Target pressure of C (fcc) reached through the volume per atom

At which volume per atom does the pressure of C (fcc) come to -3.3 GPa, within 1.0 GPa? This is determined with r2SCAN in the unnamed code. Calculations are available for 6.827, 7.124, 7.347, 7.421, 7.718 and 8.311 Å³ only.

The first calculation, at 8.311 Å³, results in -14.2 GPa. It is known that a smaller volume means a higher pressure. As the current value is too low, 7.347 Å³ is run next and gives 1.9 GPa. Linear estimation from the last two results gives about 7.658 Å³. At 7.718 Å³, the nearest setting available, -5.9 GPa is obtained. The results at 7.347 Å³ and 7.718 Å³ enclose the target. A run at 7.421 Å³, between these settings, gives -0.2 GPa. The search ends without a match. Between the adjacent settings 7.421 Å³ and 7.718 Å³ the target of -3.3 GPa is crossed, but both results are outside the tolerance. The nearest is 7.718 Å³ with -5.9 GPa, and interpolation suggests about 7.583 Å³.